We want the band gap of Sc2GaInO6 (R3) to be 3.211 eV, give or take 0.006 eV. The setting we change is the strain along [1-100] under uniaxial stress. Each run is an LDA calculation in CP2K. The geometry of each crystal was relaxed earlier, using r2SCAN. Keep the available settings in mind. They are -1.5, 0, +1.5 and +3 %, and nothing in between.

Our first setting is 0 %. It gives 3.193 eV. Too low. We do not yet know which way the setting should move. A second run at +1.5 % gives 3.149 eV. The last change went the wrong way. So we switch sides and run at -1.5 %. The result is 3.210 eV. The run at -1.5 % gives 3.210 eV, which meets the target. The search took three runs.